We want the minimum direct gap of MgZnO2 (R3m) to be 1.705 eV, within 0.010 eV. The question is which pressure gives this. Calculations with PBE in VASP 6.6.1 answer it. Only the following settings can be computed: 0, 3, 6 and 12 GPa.

Start with 0 GPa. The calculation returns 1.623 eV. Step 2. The value from the first run is too low. That run used an end setting, so all remaining settings lie on one side of it. We take 6 GPa next. The result is 1.733 eV. The target falls between the values at 0 GPa and 6 GPa. The next setting, 3 GPa, lies between them. It gives 1.680 eV. Compare the neighbouring settings 3 GPa and 6 GPa. One result lies above 1.705 eV and one below. Neither is within the tolerance, so no setting fits. The nearer result belongs to 3 GPa: 1.680 eV. A straight line between them meets the target at about 4.4 GPa.